What biaxial strain in the (110) plane brings the band gap of SiGeO4 (I-4) to 4.558 eV, within 0.005 eV? This was settled by calculations with revPBE, using SIESTA. The crystal structures had been relaxed with PBE before these calculations were made. Calculations are restricted to the settings -1.5, -0.75, 0, +0.75 and +1.5 %, and no others can be run.

A value of 4.575 eV was obtained from the first run, at -0.75 %.

Too high a value was obtained, and one run does not show which way to go. A second run at 0 % gave 4.560 eV. The target of 4.558 eV is met within the tolerance, so no further runs were needed.